### Searching films with (111) faces for a target electron affinity

The question is which of 13 films with (111) faces comes within 0.20 eV of an electron affinity of 1.45 eV. Calculations with PBE in GPAW check one candidate at a time. The table lists the band gap of every candidate, taken from earlier calculations.

| candidate | crystal structure | film | band gap (eV) |
|---|---|---|---|
| TeS3(111) | Im-3m | 9.6 Å | 0.217 |
| PbF2(111) | fluorite | 6.9 Å | 4.469 |
| Li4Cu2Te3(111) | – | 11 Å, Cu at the surface | 0.918 |
| Sr3H4Br2(111) | – | 10 Å, Br at the surface | 2.088 |
| CaF2(111) | fluorite | 15.9 Å | 6.652 |
| Mg2Ge(111) | antifluorite | 3.7 Å | 0.615 |
| C(111) | diamond | 16.5 Å, H-capped | 2.623 |
| Na2Li4Te3(111) | – | 11 Å, Na at the surface | 1.651 |
| Ge(111) | diamond | 10.0 Å, H-capped | 0.348 |
| K2Te(111) | antifluorite | 14.3 Å | 2.070 |
| CaCl2(111) | fluorite | 7.6 Å | 5.126 |
| Ca2BrF3(111) | – | 13 Å, Br at the surface | 4.308 |
| Si3F(111) | – | 10 Å, H-capped, F at the surface | 0.921 |

For films with (111) faces, earlier results link a larger band gap to a smaller electron affinity in most cases. The search uses this to pick candidates.

For PbF2(111), the first candidate, the calculation gives 2.11 eV.

The value is too high. Next comes CaCl2(111), with a larger band gap of 5.126 eV, and it gives 2.25 eV.

The result for CaCl2(111) moves away from the target, against the rule of thumb, so the band gap does not decide everything. Since the value is too high, we choose CaF2(111), whose band gap is larger at 6.652 eV. Its result is 1.39 eV.

The result matches the target of 1.45 eV within the tolerance. This is the crystal the search looks for.